Choosing among crystals of two elements by basal-plane Drude plasma energy

Which of 14 crystals of two elements has a basal-plane Drude plasma energy of 4.1 eV, to within 0.2 eV? The basal-plane Drude plasma energy is calculated for one candidate at a time, with r2SCAN in the unnamed plane-wave code. The geometries come from an earlier relaxation with PBEsol.

The table below lists the Fermi velocity of every candidate, taken from earlier calculations.

| candidate | mean Fermi velocity (×10⁵ m/s) |
|---|---|
| PdS (NiAs type) | 4.4 |
| CoAs (NiAs type) | 5.1 |
| NbAl (I4_1/amd) | 4.8 |
| CuAu (P4/mmm) | 11.8 |
| YTe (WC type) | 2.8 |
| VAl2 (P6/mmm) | 2.5 |
| RbN2 (I4/mmm) | 3.4 |
| NiCu3 (P-6m2) | 5.7 |
| CuIr (P-3m1) | 4.3 |
| NiS (NiAs type) | 3.6 |
| IrMo (P-3m1) | 5.2 |
| RbSe2 (I4/mmm) | 2.9 |
| VGa2 (P6/mmm) | 2.9 |
| NiAg3 (P-6m2) | 6.2 |

To guide the choice, we rely on earlier results for crystals of two elements: where the Fermi velocity is higher, the basal-plane Drude plasma energy is mostly higher as well.

1. The first candidate is VAl2, whose basal-plane Drude plasma energy comes out at 3.7 eV.
2. Since the value is too low, we try RbSe2, whose Fermi velocity is higher at 2.9 ×10⁵ m/s. The result is 2.0 eV.
3. Against expectation, the result for RbSe2 is further from the target. This shows that the Fermi velocity alone does not determine the outcome. We continue the search. To bring the value up, we pick a crystal with a higher Fermi velocity: IrMo, at 5.2 ×10⁵ m/s. This gives 7.3 eV.
4. A straight line through the last two results puts the target at a Fermi velocity of about 3.8 ×10⁵ m/s. Of the remaining candidates, NiS comes nearest (3.6 ×10⁵ m/s), and it gives 4.0 eV.

This is the crystal we were looking for, so the search stops here.